Which of 13 crystals of four elements comes to a band gap of 0.913 eV, within 0.100 eV, is found by calculating the candidates one after another with GLLB-SC in GPAW 26.7.0. These calculations start from structures that had already been relaxed, using PBE+D3(BJ) rather than the method applied here. Each candidate comes with a known mean atomic mass, as listed here.

| candidate | structure | mean atomic mass (u) |
|---|---|---|
| TiSnSe2S2 | P3m1 | 65 |
| ZrPbBr2O2 | P4mm | 82 |
| BiSb3Te5Se | R3m | 129 |
| CuBiSbCl | P3m1 | 107 |
| PtSnSe2S2 | P2/m | 89 |
| Pt2Sn2SeS7 | P3m1 | 78 |
| HfSnSe2S2 | P3m1 | 87 |
| In2BrClO2 | Pmm2 | 63 |
| TiMoN2F4 | Amm2 | 31 |
| ZrSnSe2S2 | P3m1 | 72 |
| Bi3SbTe3S3 | Pm | 123 |
| W3MoSe6S2 | P3m1 | 99 |
| PtSnSe2S2 | C2/m | 89 |

Among crystals of four elements, a higher mean atomic mass has mostly gone together with a smaller band gap in earlier results, and the search makes use of this.

We start with ZrPbBr2O2. Its band gap is 3.709 eV. This is too high, so the next candidate should have a higher mean atomic mass: BiSb3Te5Se, with 129 u. It gives 0.148 eV. A linear estimate from the two latest results suggests a mean atomic mass of roughly 119 u. Among those not yet tried, Bi3SbTe3S3 is nearest, with 123 u. Its result is 0.632 eV. This is too low, so the next candidate should have a lower mean atomic mass: CuBiSbCl, with 107 u. It gives 0.860 eV. The target of 0.913 eV has now been reached closely enough, and this crystal ends the search after four runs.